Using PBEsol in the unnamed code, I searched for the share of As replaced by Sb at which ZnGaAsS (R3m) has a lattice parameter a of 4.095 Å, to within 0.010 Å. The available runs cover 0, 33.3, 66.7 and 100 % and nothing in between.

The first run, at 66.7 %, gives 4.034 Å.

The value is too low. With a single run I cannot tell the direction, so I make a second run at 0 %, which gives 3.907 Å.

From a straight line through the last two runs I expect the target near 99 %, so I go to 100 %, the closest available. The result is 4.097 Å.

That is within the tolerance, so I ended the search here after three runs.